At which biaxial strain in the (001) plane does the minimum direct gap of SiGe2SnO8 (C2/m) come to 3.09 eV, within 0.06 eV? We settle this by calculations with r2SCAN+D3(BJ) in the unnamed code. These calculations start from structures previously relaxed with LDA. Calculations are available only at the following settings: -3, -1.5, 0, +1.5 and +3 %.

The search opens with a run at 0 %, which gives 2.97 eV. The value is below the target, but a single run does not show the direction, so we try -1.5 % next and obtain 3.26 eV. Neither -1.5 % nor 0 % gives a result within the tolerance, although the target of 3.09 eV lies between their results. Since they are neighbouring settings, there is nothing left to try. We report 0 % as the closest, with 2.97 eV, and note that a straight line between the two results reaches the target near -0.6 %.